# Screening crystals that contain boron by volume per atom

Target: a volume per atom of 13.23 Å³, within 0.80 Å³. Candidates: 8 crystals that contain boron. I calculate them one by one with PBE, in VASP 6.6.1.

Each candidate with its known mean atomic mass:

| candidate | structure | mean atomic mass (u) |
|---|---|---|
| HfB | P4/mmm | 94.65 |
| B6C | R-3m | 10.98 |
| AlB2As3 | I4/mmm | 45.56 |
| B2F | antifluorite | 13.54 |
| AlBBi2 | P-4m2 | 113.94 |
| AlBP2 | I-42d | 24.93 |
| Cs2B | antifluorite | 92.21 |
| HfB5 | P6/mmm | 38.76 |

I rely on a trend seen in earlier results for crystals that contain boron: a higher mean atomic mass usually means a larger volume per atom.

I start with Cs2B. Its volume per atom comes out at 48.02 Å³. The result is above the target, so the next pick has a lower mean atomic mass. That is B6C, with 10.98 u, and it gives 7.79 Å³. A straight line through the last two results puts the target at a mean atomic mass of about 21.96 u. Of those left, AlBP2 comes nearest, at 24.93 u. It gives 15.81 Å³. Linear estimate: the target lies near a mean atomic mass of 20.44 u. The closest remaining candidate is B2F (13.54 u), which gives 12.44 Å³. That is the crystal sought. I needed four runs to find it.